# Control of the biaxial strain in the (100) plane to set the band gap of BiI (C2/m)

We determine the biaxial strain in the (100) plane at which the band gap of BiI (C2/m) reaches 0.820 eV within 0.020 eV, using r2SCAN+D3(BJ) calculations in GPAW 26.7.0. Calculations are available only at the following settings: 0, +1.2, +2.4 and +3.6 %.

Starting at +3.6 %, the calculation returns 0.550 eV. An extreme setting was tried first. Its result was too low, which leaves only the settings on one side of it. Of these, +1.2 % is run next and gives 0.813 eV. As this is within tolerance of the target value, no further runs are needed.